# Target volume per atom of AlRu (CsCl type): determination of the share of Al replaced by Ti

Calculations with PBEsol in VASP determine the share of Al replaced by Ti at which the volume per atom of AlRu (CsCl type) comes to 13.160 Å³, within 0.050 Å³. Calculations are available only at 0, 33.3, 66.7 and 100 %.

Starting at 66.7 % gives 13.775 Å³. This is too high, and one run does not show which way to go, so a second run follows at 33.3 %. It gives 13.493 Å³. Moving further in the same direction, a run at 0 % gives 13.182 Å³. This meets the target within the tolerance, and no further runs are needed.

The following table collects each run described, in chronological order.

| share replaced (%) | volume per atom (Å³) |
|---|---|
| 66.7 | 13.775 |
| 33.3 | 13.493 |
| 0 | 13.182 |